I sought the biaxial strain in the (0001) plane at which the mean nearest-neighbour distance of ZnCd5S6 (P3m1) reaches 2.4878 Å within 0.0010 Å, using Stillinger-Weber calculations in LAMMPS. Calculations can be carried out only at the following settings: -1, -0.5, 0, +0.5 and +1 %.

The first run, at 0 %, gave 2.4731 Å.

It is known that stretching a crystal usually moves its atoms apart. As my value so far was too low, I moved to +0.5 %, where the calculation gave 2.4802 Å.

A straight line through the last two runs reaches the target at about +1.04 %. The nearest available setting is +1 %, which gave 2.4872 Å.

This lies within the tolerance around the target of 2.4878 Å, so I ended the search after three runs.